The goal is to find, among 10 crystals that contain selenium, one with a density of 6.35 g/cm³ to within 0.05 g/cm³. We compute the density candidate by candidate, using PET-OMat-S in UPET. What we have to start with is the mean atomic mass of each one:

| candidate | structure | mean atomic mass (u) |
|---|---|---|
| CdCuAgSiSe4 | I-4 | 78.47 |
| Zn3Hg3TeSe3S2 | P31m | 102.21 |
| Al4GaHgSe8 | F-43m | 72.14 |
| MgSe | P6_3mc | 51.64 |
| Zn5Hg3Se8 | P3m1 | 97.53 |
| Cd6Te3SeS2 | Cm | 100.03 |
| BeCd2HgSe4 | Pmm2 | 93.79 |
| ZnCd6HgSe8 | P1 | 98.26 |
| Zn2InCuSe4 | I-42m | 78.13 |
| Cu2AuAsSe4 | P-42m | 89.36 |

Going by earlier results for crystals that contain selenium, those whose mean atomic mass is higher mostly have a density that is higher. That steers the next pick.

1. The first candidate is Al4GaHgSe8, and it gives 5.09 g/cm³.
2. Below the target. Next is BeCd2HgSe4, whose mean atomic mass is higher at 93.79 u, giving 5.90 g/cm³.
3. This undershoots. The search turns to Cd6Te3SeS2, whose mean atomic mass is higher at 100.03 u. The result is 5.26 g/cm³.
4. Here the rule of thumb fails, since Cd6Te3SeS2 ends up further from the target, so something besides the mean atomic mass plays a part. Since the result was below the target, we moved to a higher mean atomic mass and took Zn3Hg3TeSe3S2 (102.21 u), which gave 6.35 g/cm³.

This is the crystal that meets 6.35 g/cm³, and we stop.